We look for a crystal with a maximum zone-centre phonon frequency without LO shift of 515.82 cm⁻¹, within 20.00 cm⁻¹, among 13 crystals that contain zinc. Candidates are calculated one at a time with PBE, using VASP.

The following table gives the volume per atom of the candidates, based on earlier calculations.

| candidate | structure | volume per atom (Å³) |
|---|---|---|
| ZnBeSe2 | P3m1 | 20.46 |
| BaZn2B2 | I4/mmm | 17.36 |
| ZnSnO3 | R-3 | 11.93 |
| ZnPt | P4/mmm | 14.62 |
| ZnCuO2 | P-6m2 | 11.50 |
| Zn2TeS | P3m1 | 24.73 |
| Zn5SeS4 | R3m | 20.85 |
| Zn3CdO4 | Cm | 13.47 |
| Mn3ZnN | Pm-3m | 10.83 |
| MgZn3Cd2O6 | C222 | 13.76 |
| ZnSiSb2 | P3m1 | 28.63 |
| LaZn | CsCl type | 26.65 |
| MgZn2WO6 | I4/m | 11.26 |

Earlier results for crystals that contain zinc show that those with a larger volume per atom mostly have a lower maximum zone-centre phonon frequency without LO shift. This guides the choice of candidates.

The first candidate is Mn3ZnN, and its maximum zone-centre phonon frequency without LO shift comes out at 622.06 cm⁻¹. Since the value is too high, the next choice is MgZn3Cd2O6, with a larger volume per atom of 13.76 Å³. The result is 520.08 cm⁻¹. This is the crystal the search was looking for.